We look for the share of Ga replaced by Al at which Ga2O3 (C2/m) has a band gap of 6.171 eV, within 0.200 eV. The runs use HSE06@PBE in GPAW. The crystal structures had been relaxed with PBEsol beforehand. The calculations are restricted to the settings 0, 25, 50, 75 and 100 %.

The first run, at 0 %, gives 4.016 eV. The first run, made at the end of the available range, gave too low a value. This leaves the settings on one side only. Of these, 50 % is next, and it yields 5.160 eV. From the last two runs, a straight line puts the target near 94 %. Taking the closest setting, 100 %, gives 6.493 eV. Target bracketed by 50 % and 100 %. Next run at 75 %: 5.703 eV. The search ends without a match. The neighbouring settings 75 % and 100 % give results on either side of 6.171 eV, and both lie outside the tolerance. The nearer of the two is 100 % (6.493 eV). Linear interpolation places the target at about 90 %.